Target: a net spin moment per atom of 0.384 μB within 0.020 μB. Candidates: 10 crystals with the Heusler structure that contain silicon. Calculations: PBEsol, GPAW 26.7.0, one at a time. The table lists the density of states near the Fermi level of each candidate as obtained in earlier calculations.

```
candidate,DOS within 0.2 eV of the Fermi level (states/eV per atom)
MnFe2Si,1.00
Co2ReSi,1.70
MnMo2Si,1.05
MnW2Si,0.95
FeNi2Si,0.83
Ru2ReSi,1.43
Fe2ReSi,0.77
MnCo2Si,0.31
MnNi2Si,0.69
CrRu2Si,0.38
```

Trend for crystals with the Heusler structure that contain silicon from earlier results: higher density of states near the Fermi level, mostly smaller net spin moment per atom. The candidates are chosen accordingly. First candidate: Ru2ReSi, with a net spin moment per atom of 0.265 μB. Below the target, so the choice moves to a lower density of states near the Fermi level. MnFe2Si (1.00 states/eV per atom) gives 0.750 μB. Too high. Next candidate, higher in density of states near the Fermi level: MnMo2Si (1.05 states/eV per atom), with 0.372 μB. This meets the target of 0.384 μB, so the search ends with this crystal.